**Search over biaxial strain in the (001) plane for a target volume per atom in EuBi3 (P4/mmm)**

Using the unnamed code with r2SCAN, we look for the biaxial strain in the (001) plane at which the volume per atom of EuBi3 (P4/mmm) comes to 31.32 Å³, to within 0.02 Å³. Sampling is restricted to -1.5, -0.75, 0, +0.75 and +1.5 %, with nothing in between.

First run: −0.75 %, giving 31.09 Å³. It is known that stretching a crystal usually gives it more volume. With the current value too low, that points to 0 %, and the run there gives 31.22 Å³. Following a straight line through the last two runs leads to about +0.58 %. At +0.75 %, nearest to that, the result is 31.31 Å³. The target of 31.32 Å³ is met within the tolerance, and the search is complete after three runs.